## Screening crystals with the half-Heusler structure by lattice parameter a

Among 14 crystals with the half-Heusler structure, I want one whose lattice parameter a is 6.6178 Å, within 0.0500 Å. I run PET-MAD-S 1.6 in UPET 0.3.1, one candidate after another. The mean atomic mass of each candidate is already known:

<table>
<tr><th>candidate</th><th>mean atomic mass (u)</th></tr>
<tr><td>YNiSb</td><td>90</td></tr>
<tr><td>LuAuSn</td><td>164</td></tr>
<tr><td>TiPtGe</td><td>105</td></tr>
<tr><td>LiMgSn</td><td>50</td></tr>
<tr><td>HfNiSn</td><td>119</td></tr>
<tr><td>ZnCuAs</td><td>68</td></tr>
<tr><td>NiSiGe</td><td>53</td></tr>
<tr><td>MgHgSb</td><td>116</td></tr>
<tr><td>ZrPdSn</td><td>105</td></tr>
<tr><td>MgAuSb</td><td>114</td></tr>
<tr><td>HgHF</td><td>74</td></tr>
<tr><td>YCdPd</td><td>103</td></tr>
<tr><td>MgAgSb</td><td>85</td></tr>
<tr><td>CdHF</td><td>44</td></tr>
</table>

For crystals with the half-Heusler structure, I know from earlier results that the lattice parameter a is mostly larger when the mean atomic mass is higher. I pick candidates accordingly.

TiPtGe comes first. It gives 5.9488 Å.

That is below the target. Next is LuAuSn, with a higher mean atomic mass of 164 u. Result: 6.5812 Å.

This is the crystal I was looking for.